At which strain along [0001] under uniaxial stress does the volume per atom of W3MoB8 (P3m1) hit 9.240 Å³, within 0.007 Å³? We find out by running MACE-MPA-0 calculations in MACE. The settings available for runs are -1.6, -0.8, 0, +0.8 and +1.6 %, and only those.

The first run, at 0 %, gives 9.313 Å³. So far the result is too high. We know that stretching a crystal usually gives it more volume, so that points to -0.8 % as the next setting. It gives 9.279 Å³. The straight line through the two most recent runs hits the target around -1.72 %. At -1.6 %, the nearest available setting, we get 9.245 Å³. That is inside the tolerance, so the search stops here after three runs.